Target: a lattice parameter c of 23.74 Å, within 0.02 Å, for NbWMo2S8 (P-6m2). Setting varied: pressure. Method: PBE+D3(BJ) in the unnamed plane-wave code. The accessible settings are limited to 0, 0.5, 1 and 1.5 GPa.

Run one, at 0 GPa: 24.05 Å. The value so far is too high. Since pressure usually shortens the lattice parameters, the next run uses 0.5 GPa, which gives 23.89 Å. The linear estimate from the last two runs is about 0.97 GPa. The closest setting available is 1 GPa, which gives 23.75 Å. This matches the target within the tolerance. The search ends here, after three runs.

The table gives every run from this text, in order of execution.

| pressure (GPa) | c (Å) |
|---|---|
| 0 | 24.05 |
| 0.5 | 23.89 |
| 1 | 23.75 |